## Adjusting the biaxial strain in the (100) plane to set the volume per atom of NiPt3Si4 (Pm)

We determine, through calculations with SevenNet-0 in SevenNet, the biaxial strain in the (100) plane at which the volume per atom of NiPt3Si4 (Pm) equals 14.710 Å³ within 0.020 Å³. Runs were possible at 0, +1, +2 and +3 % and at no other settings, which limits the question to these points.

We begin at 0 %, which yields 14.604 Å³. The value so far was too low. Because stretching a crystal usually gives it more volume, the next run used +1 %, which gave 14.716 Å³. The result falls within the tolerance, which ends the search after two runs. An interpolation between the runs places an exact value of 14.710 Å³ at roughly +0.95 %.